### Candidates among crystals that contain nitrogen for a set minimum direct gap

The search covers 10 crystals that contain nitrogen. The goal is a minimum direct gap within 0.30 eV of 3.07 eV, computed with PBE+D3 in CP2K 2026.2 for one candidate after another.

The mean atomic mass of each candidate is already known:

```
candidate,mean atomic mass (u)
Ca2NCl (P-3m1),32.40
AgNO3 (R-3c),33.97
AlB5N6 (Amm2),13.76
Al6GaN7 (R3m),23.55
InAlN2 (R3m),42.45
H4NF (P6_3mc),6.17
InB6N7 (Fmm2),19.84
AlN (zinc blende),20.49
BN (wurtzite),12.41
AlBN2 (P3m1),16.45
```

The choice follows a trend from earlier results for crystals that contain nitrogen: where the mean atomic mass is higher, the minimum direct gap is mostly smaller.

For AlBN2, the first candidate, the calculated minimum direct gap is 5.02 eV. The result lies above the target. A crystal with a higher mean atomic mass comes next, Al6GaN7 (23.55 u), and gives 3.28 eV. With this result, the crystal fits the target of 3.07 eV, and no further candidates are needed. The search took two runs.